Goal: a density of 21.3 g/cm³, with a tolerance of 0.3 g/cm³. Candidates: 12 crystals of space group P6_3/mmc. Method: MACE-MPA-0 in MACE, one crystal per run. Already at hand is the mean atomic mass of every candidate:

| candidate | mean atomic mass (u) |
|---|---|
| MoB2 | 39.19 |
| SrSnPb | 137.84 |
| CuAu2Sn3 | 135.60 |
| ScN | 29.48 |
| Hf4AlN3 | 97.87 |
| CoNiSi | 48.57 |
| Ir3W | 190.12 |
| TiNi3 | 55.99 |
| CrBeN2 | 22.26 |
| TiSn | 83.29 |
| SrIn2P2 | 75.84 |
| LaLuO3 | 72.38 |

Earlier results for crystals of space group P6_3/mmc show that a higher mean atomic mass mostly goes with a higher density. This guides the choice. The first candidate is LaLuO3. Its density comes out as 7.4 g/cm³. Too low. A crystal with a higher mean atomic mass comes next: Ir3W, at 190.12 u. It gives 21.5 g/cm³. Done in two runs: this crystal is the one that was looked for.